Calculations with PBE (CP2K 2026.2) were used to establish which shear strain between [11-20] and [1-100] brings the minimum direct gap of Li2TaNbO6 (R-3) to 2.951 eV, with a tolerance of 0.004 eV. At 0, +1.5, +3 and +4.5 %, and at no other setting, runs could be performed.

A value of 2.993 eV is obtained in the first run, at 0 %. Here the opening run sat at a limit of the range and came out too high. The search therefore turns to the remaining side, where +3 % gives 2.953 eV. The result meets the target of 2.951 eV within the tolerance, which ends the search.